Screening crystals of three elements for a target value of the net spin moment per atom

From 8 crystals of three elements, a crystal is to be identified whose net spin moment per atom is 1.040 μB, within 0.040 μB. The net spin moment per atom is obtained one candidate at a time from rSCAN calculations in GPAW. The table below lists the volume per atom of each candidate, as obtained in earlier calculations.

| candidate | structure | volume per atom (Å³) |
|---|---|---|
| VNiSi | half-Heusler | 13.485 |
| NbMnRu2 | Heusler | 14.742 |
| InCoNi | P3m1 | 14.619 |
| Mn2SeS | P3m1 | 24.147 |
| NiRh2Sn | Heusler | 14.561 |
| NiMoSi | half-Heusler | 14.430 |
| TiSnH6 | Fm-3m | 12.943 |
| MnRh2Sn | Heusler | 15.394 |

Since earlier results for crystals of three elements show that a larger volume per atom mostly accompanies a larger net spin moment per atom, this relation serves as a guide in choosing among the candidates. Starting with Mn2SeS, the calculated net spin moment per atom is 2.500 μB. Since the value is too high, a candidate with a smaller volume per atom is chosen, namely MnRh2Sn (15.394 Å³). The calculation gives 1.252 μB. The last two results, joined by a straight line, point to a volume per atom of about 13.907 Å³. The nearest candidate left is VNiSi (13.485 Å³), which gives 0.329 μB. The last two results suggest, by a linear estimate, a volume per atom of about 14.956 Å³. NbMnRu2 is closest among those left, at 14.742 Å³. It yields 1.056 μB. The search is thus complete: this crystal meets the requirement within the tolerance.